On the dependence of the shear modulus of CsF (rock salt) on share of Cs replaced by Na

This section determines the share of Cs replaced by Na at which CsF (rock salt) attains a shear modulus of 32.62 GPa, within 1.00 GPa, using PBEsol calculations carried out in VASP. Calculations are available at 0, 25, 50, 75 and 100 % and at no other settings.

A first calculation is made at 0 % and returns 10.97 GPa. Since the first run sat at a limit of the range and undershot, the remaining candidates all lie on one side. Of these, 50 % comes next, with a result of 13.93 GPa. Moving the same way as before, but further, the next run at 75 % gives 17.24 GPa. The last step went in the right direction but not far enough, so the next run goes further, to 100 %. It gives 32.22 GPa. Since this falls within the tolerance, the search is complete.